At what strain along [0001] under uniaxial stress does MgZnO2 (R-3m) reach a density of 5.493 g/cm³, within 0.004 g/cm³? To find out, I run calculations with LDA in SIESTA. The setup allows runs at -3, -2, -1 and 0 %, with no settings in between or beyond these.

First run: at 0 %, the value is 5.466 g/cm³.

The value so far is too low. Since stretching a crystal usually lowers its density, the next run moves to -2 %, which gives 5.523 g/cm³.

From the last two runs, a linear estimate gives -0.9 %. The closest setting available is -1 %, and it gives 5.495 g/cm³.

The run at -1 %, with 5.495 g/cm³, meets the target. Three runs were needed.

Below is the full list of these runs, in the order in which they were run.

\begin{tabular}{lr}
\hline
strain (\%) & density (g/cm³) \\
\hline
0 & 5.466 \\
-2 & 5.523 \\
-1 & 5.495 \\
\hline
\end{tabular}